### Finding the shear strain between [0001] and [1-100] that gives WMoN2 (P-3m1) a chosen Fermi velocity

The aim here is to find the shear strain between [0001] and [1-100] at which the Fermi velocity of WMoN2 (P-3m1) reaches 7.100 ×10⁵ m/s, to within 0.008 ×10⁵ m/s. This was done with calculations using PW91 in FLEUR. The crystal structures had already been relaxed with PBE before these calculations were done. In practice, runs were possible at the following settings and no others: 0, +1.5, +3 and +4.5 %.

The search began with a run at 0 %, giving 7.176 ×10⁵ m/s. The first run used the setting at one end of the available range, and the value it gave was too high. This meant that only the settings on one side of it were left to try, so the next run used +3 %, which gave 7.100 ×10⁵ m/s. Since this is within the tolerance, the search stopped at this point, having taken two runs.